**Candidates among films that contain platinum for a chosen density of states near the Fermi level**

The aim is to find which of 13 films that contain platinum has a density of states near the Fermi level of 0.43 states/eV per atom, to within 0.04 states/eV per atom. The density of states near the Fermi level is calculated for one candidate at a time with LDA in the unnamed code. Earlier calculations give the following mean nearest-neighbour distance for the candidates:

\begin{tabular}{lrrr}
\hline
candidate & crystal structure & film & mean nearest-neighbour distance (Å) \\
\hline
Cu3Pt(100) & P2/m & 4.2 Å & 2.428 \\
FeCo2Pt(010) & C2/m & 6.4 Å & 2.392 \\
NiPtSiGe(001) & P2\_1 & 14.1 Å & 2.320 \\
Ag2Pt(001) & – & 12 Å, Pt at the surface & 2.788 \\
NiPtSi2(110) & Pmc2\_1 & 8.8 Å & 2.278 \\
Co3Pd2PtSO5(100) & – & 13 Å, S at the surface & 1.903 \\
Cu4Pt(10-11) & R-3m & 6.7 Å & 2.430 \\
Fe3CoNiPt(11-20) & P3m1 & 6.0 Å & 2.352 \\
Co2Pt3Ir(11-20) & – & 8 Å, Ir at the surface & 2.530 \\
Au2PtIr(11-20) & P-6m2 & 6.9 Å & 2.599 \\
Co3Pd2PtSeO5(100) & – & 13 Å, Se at the surface & 1.915 \\
CoPt(11-20) & R-3m & 9.3 Å & 2.492 \\
Co2NiPt3(11-20) & – & 8 Å, Ni at the surface & 2.506 \\
\hline
\end{tabular}

Candidates are picked using a trend seen in earlier results for films that contain platinum, where a larger mean nearest-neighbour distance mostly goes with a higher density of states near the Fermi level. First, Co2Pt3Ir(11-20) is calculated: 1.46 states/eV per atom. Since this lies above the target, the next candidate is Co3Pd2PtSeO5(100), with a smaller mean nearest-neighbour distance of 1.915 Å. It gives 0.41 states/eV per atom. This crystal is therefore the one that was looked for, and no further candidates need checking.